This search covers 14 crystals that contain gallium. The aim is a band gap of 2.11 eV, within 0.10 eV, calculated with LDA in ABINIT 10.8.3, one crystal after another. The structures come from an earlier relaxation with PBEsol, a different method from the one used here. The table below gives the mean atomic mass, known in advance, for each candidate.

| candidate | structure | mean atomic mass (u) |
|---|---|---|
| GaN | rock salt | 42 |
| ScGaO3 | R3c | 33 |
| Y6ScGaN8 | C2/m | 48 |
| Al2GaInN4 | I-4 | 37 |
| Ga3SbP2 | P3m1 | 65 |
| GaPt3 | I4/mcm | 164 |
| Ga3InP4 | R3m | 56 |
| AlGa2SbAs2 | I-4m2 | 73 |
| Al2GaAsP2 | I-4m2 | 43 |
| GaAl3N4 | Pm | 26 |
| YGa2N3 | Immm | 45 |
| Ga2BSbAs2 | I-4m2 | 70 |
| GaAuO2 | R-3m | 75 |
| Ga2O3 | R-3c | 37 |

Among crystals that contain gallium, a higher mean atomic mass mostly goes with a smaller band gap, according to earlier results. The search uses this to pick candidates.

The calculation for Ga3SbP2, our first pick, gives 0.00 eV.

We need a higher value and turn to GaAl3N4, with a lower mean atomic mass of 26 u. It returns 3.58 eV.

A straight line through the last two results puts the target at a mean atomic mass of about 42 u. Of the candidates left, GaN comes nearest (42 u) and gives 0.41 eV.

Linear estimate: a mean atomic mass of about 33 u. Nearest remaining candidate: ScGaO3 (33 u). Result: 3.86 eV.

Since the value is too high, we try Al2GaInN4, which has a higher mean atomic mass (37 u). Result: 2.13 eV.

Target reached: Al2GaInN4 gives 2.13 eV, after five runs.